At which biaxial strain in the (0001) plane does the volume per atom of ZrTiN2 (R-3m) reach 10.54 Å³, within 0.03 Å³? We answer this with PET-OMAD-S calculations in UPET 0.3.1. We can only run the calculation at the following settings: -1.5, 0, +1.5 and +3 %.

The first run, at +3 %, gives 10.87 Å³.

At this point the value is too high. Recall that stretching a crystal usually gives it more volume. Following this, we move to 0 %, which gives 10.54 Å³.

This meets the target: at 0 % the result is 10.54 Å³, within range of 10.54 Å³, after two runs.